The target is a volume per atom of 15.925 Å³ for W (bcc), with a tolerance of 0.010 Å³. The pressure is varied, and each setting is calculated with SevenNet-l3i5 in SevenNet 0.13.0. Only the values 0, 2, 4 and 6 GPa can be sampled in the calculations.

The starting point is 0 GPa. It gives 16.216 Å³. The value is too high at this point. We moved to 2 GPa, since pressure lowers the volume per atom. The new value is 16.117 Å³. The last two runs, joined by a straight line, point to about 5.9 GPa. At 6 GPa, the nearest available setting, the result is 15.928 Å³. The value is within the tolerance. No further runs are needed. The search took three runs.